The share of Hf replaced by Ti is to be found at which HfSe2 (Pca2_1) has a volume per atom of 21.30 Å³, within 0.10 Å³. Calculations are done with HSE06 in VASP. Only the settings 0, 25, 50, 75 and 100 % can be used for runs.

The search begins at 100 %, which gives 20.07 Å³.

An extreme setting was used first and produced a result below the target. Only one side of the range is left to search. 75 % gave 20.69 Å³.

A straight line through the two latest results meets the target at about 50 %. The setting 50 % is taken as nearest and gives 21.34 Å³.

The target of 21.30 Å³ is met within the tolerance. The search is complete after three runs.